At what share of Nb replaced by Mo does the lattice parameter c of NbCo2 (cubic Laves) come to 6.727 Å, within 0.005 Å? Calculations with PBE in the unnamed plane-wave code answer this. The available settings are limited to 0, 25, 50, 75 and 100 %.

The first calculation is done at 50 %. It comes out at 6.682 Å. That is too low, and a single run doesn't tell us which way to go, so a second run is made at 25 %. It gives 6.707 Å.

A linear estimate from the last two runs points to about 5 %. The nearest setting we can use is 0 %, and it gives 6.727 Å. The result falls within the tolerance, so the search is finished after three runs.